Worked exercise: screening crystals that contain iridium for a given density of states near the Fermi level

We searched among 12 crystals that contain iridium for one with a density of states near the Fermi level of 0.560 states/eV per atom, within 0.040 states/eV per atom, calculating the density of states near the Fermi level of one candidate at a time with RPBE in SIESTA 5.4.2. The structures used here had first been relaxed with a different method, PBEsol.

The mean atomic mass of each candidate was already known and was listed in the table below.

```
candidate           mean atomic mass (u)
AgIrWMo (Pmm2)                    144.97
PdIrGe (P4/nmm)                   123.76
CuIrWMo (Pmm2)                    133.89
Ti2Al3IrRu4 (P4mm)                 77.32
AlRhIr (P3m1)                     107.37
PtIrSi2 (P2_1/m)                  110.87
MnIr3 (P6_3/mmc)                  157.90
NiIrSi2 (Pmm2)                     76.77
CoIr (C2/m)                       125.58
Al2CoIr (Heusler)                  76.28
CoIr2Si6 (P-3m1)                   67.99
Co2RhIr (R-3m)                    103.25
```

The choice was guided by earlier results for crystals that contain iridium: among them, a higher mean atomic mass mostly came with a higher density of states near the Fermi level. For the first candidate, NiIrSi2, the calculation gave 0.285 states/eV per atom. Since the value was below the target, the search moved to a higher mean atomic mass with Co2RhIr, at 103.25 u, which gave 1.401 states/eV per atom. The linear estimate from the last two runs was a mean atomic mass of about 83.30 u. Among the crystals left, Ti2Al3IrRu4, at 77.32 u, was nearest, and its calculation gave 0.475 states/eV per atom. After three runs, the search was stopped. The results gathered and the guiding rule placed the mean atomic mass of the wanted crystal between 77.32 u and 103.25 u, but no remaining candidate had a value there. Of the crystals computed, Ti2Al3IrRu4 came closest, with 0.475 states/eV per atom.